The goal is to find the strain along [001] under uniaxial stress at which the density of HfTiO4 (I4_1md) comes to 6.928 g/cm³, give or take 0.006 g/cm³. The tool for this is rev-vdW-DF2, run in VASP. Runs were possible at a fixed set of values, namely 0, +1.2, +2.4 and +3.6 %.

At 0 %, the first calculation yields 6.973 g/cm³.

A known effect guides the next step: stretching a crystal usually lowers its density. The value so far is too high. So the search moves to +1.2 %. That run gives 6.944 g/cm³.

The last two runs define a straight line. It hits the target at roughly +1.9 %. At +2.4 %, the nearest setting, the value is 6.916 g/cm³.

The two neighbouring settings +1.2 % and +2.4 % enclose the target of 6.928 g/cm³. Yet neither result lands within the tolerance. There is no setting in between to try. The best available is +2.4 %, at 6.916 g/cm³. A linear estimate places the target near +1.9 %.

Here are all the runs, in the order they were carried out.

| strain (%) | density (g/cm³) |
|---|---|
| 0 | 6.973 |
| 1.2 | 6.944 |
| 2.4 | 6.916 |